The target was a formation energy of -2.40 eV/atom, within 0.10 eV/atom. The candidates were 17 crystals that contain titanium. I calculated one at a time, with PBEsol in VASP. The table lists the mean nearest-neighbour distance of every candidate. These values come from earlier calculations.

| candidate | structure | mean nearest-neighbour distance (Å) |
|---|---|---|
| TiCr3N4 | Pm-3m | 2.0601 |
| Na2TiWO6 | P4/mmm | 2.0303 |
| TiW3 | R-3m | 2.7176 |
| Nd2TiZnO6 | P4/mmm | 2.0570 |
| Ti3SnSe8 | P-4 | 2.4029 |
| LuTi3H8 | Pm-3m | 1.9334 |
| Zr2Ti2Si5Ge3 | C2 | 2.6108 |
| ZrTi2MoS8 | C2/m | 2.4204 |
| Ti3NbAl6Ni2 | P2/m | 2.5568 |
| TiFe2Sn | Heusler | 2.5801 |
| TiAlCoNi | Pmmm | 2.4811 |
| Ti2SnO6 | C222 | 1.8178 |
| Ti2TaSi3C6 | P3m1 | 1.9465 |
| KBaTiNbO6 | F-43m | 2.1497 |
| TiMo3 | Pm-3n | 2.5679 |
| Ca4TiRuO8 | Cmmm | 2.0127 |
| HfTi | Pmm2 | 2.7855 |

I chose by mean nearest-neighbour distance. In earlier results for crystals that contain titanium, crystals with a larger mean nearest-neighbour distance mostly have a higher formation energy. I started with Ti3NbAl6Ni2, which gave -0.45 eV/atom. The value was too high, so the next candidate needed a smaller mean nearest-neighbour distance. Ca4TiRuO8 has 2.0127 Å. Its result was -2.70 eV/atom. A linear estimate from the last two results points to a mean nearest-neighbour distance near 2.0852 Å. The closest remaining candidate is TiCr3N4 (2.0601 Å). The result was -0.88 eV/atom. That is too high, so I picked a crystal with a smaller mean nearest-neighbour distance: Na2TiWO6, at 2.0303 Å. It gave -2.44 eV/atom. This one fits, so I stopped here.